### The biaxial strain in the (111) plane at which SrTiO3 (cubic perovskite) reaches the wanted maximum zone-centre phonon frequency without LO shift

For SrTiO3 (cubic perovskite), we want a maximum zone-centre phonon frequency without LO shift of 531.0 cm⁻¹ (within 2.0 cm⁻¹) and ask which biaxial strain in the (111) plane gives it. Calculations with PBE in VASP 6.6.1 were used to find out. Our choice was restricted to the settings we could actually run, which were -1, 0, +1 and +2 %.

The first run, at 0 %, gives 508.7 cm⁻¹.

Since this is too low and we do not yet know which way the value changes, we also ran −1 %, which gives 531.2 cm⁻¹. This meets the target: at −1 %, the value is 531.2 cm⁻¹, which is close enough to 531.0 cm⁻¹. We needed two runs in total.